### Choice of thickness of a film with (111) faces for a target mean nearest-neighbour distance in Ir2P (antifluorite)

For Ir2P (antifluorite), the mean nearest-neighbour distance is to be brought to 2.399 Å, within 0.001 Å, by choice of thickness of a film with (111) faces. Each run is a calculation with PET-OMat-S in UPET 0.3.1. The calculations are restricted to the settings 6.5, 9.7, 12.9 and 16.1 Å.

At 16.1 Å, the first run yields 2.403 Å. The first run, made at the end of the available range, gave too high a value. This leaves the settings on one side only. Of these, 9.7 Å is next, and it yields 2.395 Å.

The target is enclosed by the runs at 9.7 Å and 16.1 Å. At 12.9 Å, between them, the value is 2.400 Å. The result lies within the tolerance, and the search stops here, after three runs.

All runs are summarised below, in the order of execution.

| thickness (Å) | mean nearest-neighbour distance (Å) |
|---|---|
| 16.1 | 2.403 |
| 9.7 | 2.395 |
| 12.9 | 2.400 |